For SiC (zinc blende), we search for the biaxial strain in the (001) plane that gives a strain normal to the plane of -0.365 % within 0.070 %. The calculations use PET-MAD-S 1.6 in UPET. Only the settings -1, -0.5, +0.5 and +1 % are open to calculation.

At -0.5 %, the first run yields 0.355 %. The current result is too high. It is known that a crystal that is stretched in a plane usually gets thinner across it. The search accordingly steps to +0.5 %, where the value becomes -0.365 %. This is close enough to the target of -0.365 %, which ends the search after two runs.